This section searches 13 crystals of space group Im-3 for one with a formation energy of -1.40 eV/atom, within 0.08 eV/atom, calculating one candidate at a time with PBE+U in VASP 6.6.1.

For each candidate, the table gives the known mean atomic mass.

<table>
<tr><th>candidate</th><th>mean atomic mass (u)</th></tr>
<tr><td>DyMn4Cu3O12</td><td>38.2</td></tr>
<tr><td>LuMn3Cr4O12</td><td>37.0</td></tr>
<tr><td>SrCo3Sn4O12</td><td>46.6</td></tr>
<tr><td>EuPd4Bi12</td><td>181.5</td></tr>
<tr><td>GdFe4Sb12</td><td>108.3</td></tr>
<tr><td>EuOs4P12</td><td>75.6</td></tr>
<tr><td>SrMn3Ge4O12</td><td>36.7</td></tr>
<tr><td>CaCr4Fe3O12</td><td>30.4</td></tr>
<tr><td>Mn3Ni4PbO12</td><td>39.9</td></tr>
<tr><td>Mn3CdRu4O12</td><td>43.7</td></tr>
<tr><td>BaCo3Ir4O12</td><td>63.7</td></tr>
<tr><td>Eu12Rh6Pb</td><td>139.4</td></tr>
<tr><td>YMn4Ni3O12</td><td>33.8</td></tr>
</table>

Among crystals of space group Im-3, a higher mean atomic mass has mostly gone with a higher formation energy in earlier results, and the search uses this as a guide.

1. For EuPd4Bi12, the first candidate, the result is -0.26 eV/atom.
2. This is too high, so a crystal with a lower mean atomic mass comes next: GdFe4Sb12, whose mean atomic mass is 108.3 u. It gives -0.17 eV/atom.
3. With GdFe4Sb12, the result moved away from the target, so factors other than the mean atomic mass play a part. The search goes on. With the value above the target, SrMn3Ge4O12 is tried next for its lower mean atomic mass of 36.7 u. The result is -2.15 eV/atom.
4. According to a straight line through the last two results, the target corresponds to a mean atomic mass near 63.8 u. BaCo3Ir4O12, whose mean atomic mass of 63.7 u is closest among those left, yields -1.36 eV/atom.

The target of -1.40 eV/atom is met within the tolerance by this crystal, and no further candidates are needed.